A survey of single layers for a target ionisation energy

To identify, among 11 single layers, a crystal with an ionisation energy of 6.6 eV to within 0.1 eV, HSE06 calculations in VASP are carried out for one candidate after another. The crystal structures had previously been relaxed with PBE.

Earlier calculations give the band gap of each candidate, as listed in the table below.

| candidate | band gap (eV) |
|---|---|
| Hf2TiSeS5 | 1.2 |
| Bi4Sb2Te3Se6 | 1.3 |
| BiI3 | 3.3 |
| BiAs3Te4Se2 | 1.0 |
| GeAs | 2.1 |
| ZnCdBr4 | 4.5 |
| Bi4Se3S3 | 1.5 |
| GeSnSe4 | 0.9 |
| SrCdBr4 | 4.4 |
| InGeBiSe4 | 1.2 |
| Hf2TiSe2S4 | 1.2 |

Earlier results for single layers show that those with a larger band gap mostly have a higher ionisation energy, and this guides the choice of candidate. The calculation for Hf2TiSe2S4, the first candidate, yields 6.3 eV. Being too low, the result points towards a larger band gap. The choice falls on Bi4Se3S3 (1.5 eV), which gives 6.6 eV. The result agrees with the target of 6.6 eV to within the tolerance, so this crystal is the one required.